Matching a wanted elastic constant C11 within a set of crystals that contain tin

We search among 14 crystals that contain tin for one with an elastic constant C11 of 100 GPa. A difference of 6 GPa is allowed. Each candidate is calculated in turn with PET-OMAD-S in UPET. Below is the volume per atom of each candidate, as found in earlier calculations.

| candidate | volume per atom (Å³) |
|---|---|
| Ga4SiSn3 (I-42m) | 21.161 |
| Li2WSnO6 (P4/m) | 11.251 |
| Ru4Si3Sn (R3) | 13.947 |
| Si5Sn3 (P-4m2) | 24.988 |
| Si5Sn2 (R3m) | 23.604 |
| ZnSnAsN (R3m) | 18.706 |
| AlSn2N (P6_3/mmc) | 18.163 |
| LuZnSn (half-Heusler) | 22.448 |
| Sn3Te2S (P-3m1) | 28.305 |
| Sn3N4 (I-43d) | 14.682 |
| SnPb2SeS2 (I4/mmm) | 25.873 |
| MgAg2SnS4 (I-42m) | 23.215 |
| Zr3Sn3N8 (R3) | 15.340 |
| Ge2SnPb3 (P3m1) | 33.624 |

Among crystals that contain tin, a larger volume per atom mostly goes with a lower elastic constant C11. Earlier results show this. It guides our choice.

We begin with Ga4SiSn3 and obtain 86 GPa. This lies below the target. So we move to a smaller volume per atom. AlSn2N has 18.163 Å³ and gives 110 GPa. Linear estimate puts the volume per atom at about 19.412 Å³, so ZnSnAsN (18.706 Å³) is next. It gives 97 GPa. This is the crystal we want. It took three runs to find it.